# Screening crystals of space group R-3m for a target bulk modulus

We search 10 crystals of space group R-3m for a bulk modulus of 218.6 GPa. The tolerance is 9.0 GPa. Candidates are calculated one after the other with PET-OMAD-S in UPET.

For each candidate, the mean nearest-neighbour distance is known from earlier calculations. The values are as follows.

```
candidate,mean nearest-neighbour distance (Å)
CdSn3Se4,2.9194
KYSe2,2.9585
YTlS2,2.8386
YTlTe2,3.1417
CdIr4,2.7020
Zr2NbB6,2.0282
BaPb3Se2S2,3.0351
YTlSe2,2.9504
ZrTi6N7,2.1166
LaOF,2.4633
```

Earlier results for crystals of space group R-3m show that a larger mean nearest-neighbour distance mostly goes with a lower bulk modulus. This guides the choice.

A first calculation, for YTlTe2, gives 35.3 GPa. Since this is too low, a crystal with a smaller mean nearest-neighbour distance is taken next: LaOF, with a mean nearest-neighbour distance of 2.4633 Å, which gives 110.7 GPa. Since the value is too low, we try Zr2NbB6. Its mean nearest-neighbour distance of 2.0282 Å is smaller. The result is 223.4 GPa. This crystal is the one sought, and the search stops.